Finding the pressure that sets the volume per atom of CuGeO2 (P4/nmm)

The task is to find the pressure at which CuGeO2 (P4/nmm) has a volume per atom of 13.764 Å³, within 0.060 Å³. Each trial is a PBE calculation in GPAW 26.7.0. We are restricted to the settings 0, 2.5, 5 and 7.5 GPa, since runs are possible at these and at no others.

At 0 GPa the calculation gives 14.618 Å³. It is known that pressure lowers the volume per atom. With the present result too high, that points us towards 5 GPa, and the calculation there gives 13.752 Å³. We are within the tolerance, so the search is complete.